Finding the pressure that gives ZrZnAgC2 (I-4m2) a set lattice parameter c

At which pressure does ZrZnAgC2 (I-4m2) reach a lattice parameter c of 11.50 Å, within 0.01 Å? r2SCAN calculations in the unnamed plane-wave code answer this. The search is restricted to the settings 0, 1.5, 3 and 6 GPa.

The first run, at 6 GPa, gives 11.34 Å. Because pressure usually shortens the lattice parameters, a value that is too low calls for 1.5 GPa. Result: 11.51 Å. This lies within the tolerance. Done after two runs. Interpolated, the value 11.50 Å itself lies at about 1.76 GPa.